## Screening crystals that contain phosphorus for a target effective electron mass

Of 10 crystals that contain phosphorus, which reaches an effective electron mass of 0.23 mₑ (tolerance 0.03 mₑ)? Each candidate is calculated in turn with r2SCAN in VASP.

Band gap of each candidate, from earlier calculations:

\begin{tabular}{lr}
\hline
candidate & band gap (eV) \\
\hline
P2O5 (Fdd2) & 6.426 \\
KInP2S7 (C2) & 2.538 \\
Ga4Cu2AsPSe4 (C222) & 0.365 \\
Ba2BiPO6 (Fm-3m) & 3.117 \\
Zn4SiSn3P8 (C2) & 1.463 \\
SiP12O20 (I23) & 3.585 \\
AlIn3P4 (Pm) & 1.623 \\
Si3P4 (P-43m) & 0.625 \\
Al2InSbP2 (Imm2) & 0.552 \\
Al8As5P3 (P2) & 1.741 \\
\hline
\end{tabular}

Guide for the search: in crystals that contain phosphorus, earlier results pair a larger band gap mostly with a larger effective electron mass.

Run 1: SiP12O20. Result 0.94 mₑ. The result is too high. The next candidate is Al2InSbP2, with a smaller band gap of 0.552 eV. It gives 0.34 mₑ. Since the value is above the target, Ga4Cu2AsPSe4 follows, with its smaller band gap of 0.365 eV. It gives 0.07 mₑ. End of search, three runs in total. By the results and the rule used to choose candidates, the band gap sought lies between 0.365 eV and 0.552 eV. No untried candidate has a band gap in this window. Closest: Al2InSbP2, with 0.34 mₑ.